Here we search among 10 films with (10-10) faces for one with an electron affinity of 5.650 eV, within 0.100 eV. Each candidate is calculated in turn with LDA in VASP.

For each candidate, the band gap is available from previous calculations and is listed below.

| candidate | crystal structure | film | band gap (eV) |
|---|---|---|---|
| AlAs(10-10) | wurtzite | 3.4 Å | 2.4 |
| SiC(10-10) | wurtzite | 5.3 Å, H-capped | 3.2 |
| CdO(10-10) | wurtzite | 9.3 Å | 0.3 |
| RbFeMo2O8(10-10) | P-3m1 | 9.7 Å | 0.6 |
| GaP(10-10) | wurtzite | 6.6 Å | 1.3 |
| InSb(10-10) | wurtzite | 11.8 Å | 0.6 |
| Mg2ZnO3(10-10) | P-3m1 | 5.1 Å | 1.9 |
| AlN(10-10) | wurtzite | 21.4 Å | 2.8 |
| InN(10-10) | wurtzite | 9.1 Å | 0.3 |
| K2BrCl(10-10) | R-3m | 6.4 Å | 3.6 |

Within films with (10-10) faces, earlier results show the band gaps and electron affinities mostly moving in opposite directions, with a larger band gap usually meaning a smaller electron affinity. This is what guides our choice. Our first choice is Mg2ZnO3(10-10). Its electron affinity is 4.138 eV. That is too low, so next comes a crystal with a smaller band gap: CdO(10-10), whose band gap is 0.3 eV. It gives 5.620 eV. This crystal meets the target of 5.650 eV within the tolerance, which ends the search after two runs.